The task is to find which of 12 crystals that contain gallium has a lattice thermal conductivity at 300 K of 28.1 W/(m K), within 3.0 W/(m K). The lattice thermal conductivity at 300 K is computed with PET-MAD-S 1.6 in UPET 0.3.1, one candidate at a time.

For each candidate we already have the transverse speed of sound from previous calculations, as listed here:

```
candidate     structure  transverse speed of sound (km/s)
YGaN2             P-4m2                              2.83
GaIn6As7            R3m                              2.16
Sc4GaN5            R-3m                              5.30
Al2GaSb2As           Cm                              2.66
GaB2P3            I-4m2                              5.40
Al2GaP3            P3m1                              4.04
Al2GaInSb4         P3m1                              2.29
GaAgSe2           I-42d                              1.75
GaIn3Sb4           Pmm2                              2.01
GaAlAs2            P3m1                              2.99
GaN         zinc blende                              4.24
GaInSbAs           P3m1                              2.27
```

For crystals that contain gallium, previous results indicate that the lattice thermal conductivity at 300 K mostly rises with the transverse speed of sound: a higher transverse speed of sound tends to mean a higher lattice thermal conductivity at 300 K. The choice of candidate follows this trend.

We start with GaN. It gives 222.0 W/(m K). Too high. We move to a crystal with a lower transverse speed of sound, namely GaIn3Sb4 (2.01 km/s), which gives 11.0 W/(m K). According to a straight line through the two most recent results, the target corresponds to a transverse speed of sound of about 2.19 km/s. The candidate closest to this value is GaIn6As7, with 2.16 km/s, and it produces 15.1 W/(m K). That is below the target, so the next candidate should have a higher transverse speed of sound: Al2GaInSb4, whose transverse speed of sound is 2.29 km/s. It gives 15.0 W/(m K). The rule of thumb failed for Al2GaInSb4, whose result moved away from the target. Transverse speed of sound is only part of the picture, and the search goes on. To bring the value up toward the target, we try a higher transverse speed of sound. Al2GaSb2As, at 2.66 km/s, gives 26.4 W/(m K). That meets the requirement, and this crystal is the one the search was after. The search took five runs.